### Screening films with (110) faces that contain iridium for work function

Which of 11 films with (110) faces that contain iridium has a work function of 4.00 eV, to within 0.05 eV? The work function is obtained candidate by candidate from PBEsol calculations in the unnamed plane-wave code. Each candidate's mean nearest-neighbour distance has been determined in earlier calculations. The values are as follows.

| candidate | crystal structure | film | mean nearest-neighbour distance (Å) |
|---|---|---|---|
| In2Ir(110) | antifluorite | 11.2 Å | 2.7013 |
| IrRuSiGe(110) | P4mm | 4.1 Å | 2.5176 |
| LaIrP(110) | I4_1md | 7.3 Å | 2.5196 |
| ZnInIr(110) | – | 9 Å, Zn at the surface | 2.5729 |
| AlIr(110) | CsCl type | 8.5 Å | 2.5395 |
| Sc2PtIr(110) | P4/mmm | 9.1 Å | 2.7088 |
| Pd2Ir7Ru5Si14(110) | – | 15 Å, Pd at the surface | 2.4758 |
| MgInIr(110) | – | 9 Å, Mg at the surface | 2.6460 |
| InIrSn(110) | – | 9 Å, Sn at the surface | 2.6932 |
| IrGeP(110) | Pmn2_1 | 10.1 Å | 2.3227 |
| Ga3Co2Ir(110) | P4/mmm | 8.3 Å | 2.4464 |

In earlier work on films with (110) faces that contain iridium, crystals with a larger mean nearest-neighbour distance were mostly found to have a smaller work function. The search uses this tendency to select candidates. IrRuSiGe(110) is taken first and gives 5.08 eV. Since the result is too high, Sc2PtIr(110) is chosen next for its larger mean nearest-neighbour distance (2.7088 Å). Its calculation yields 4.03 eV. The result matches the target of 4.00 eV within the tolerance, so this is the crystal that was looked for.